Using r2SCANh in the unnamed code, we calculate the band gap of Sr2TiSnO6 (I4/m) at several settings of the strain along [100] under uniaxial stress, looking for the one that gives 4.483 eV within 0.005 eV. The structures used here were relaxed beforehand with PBEsol, another method. Runs are available at -1.6, -0.8, 0, +0.8 and +1.6 % and at no other settings.

To begin, we try 0 %. The result is 4.440 eV. We are below the target, so we need a second point to see the trend. At +0.8 % we get 4.410 eV. A linear estimate from the last two runs points to about −1.15 %. The nearest setting available is −0.8 %, and there the result is 4.461 eV. A straight line through the last two runs reaches the target at about −1.49 %. The nearest available setting is −1.6 %, which gives 4.480 eV. That result is close enough to 4.483 eV, and we can stop.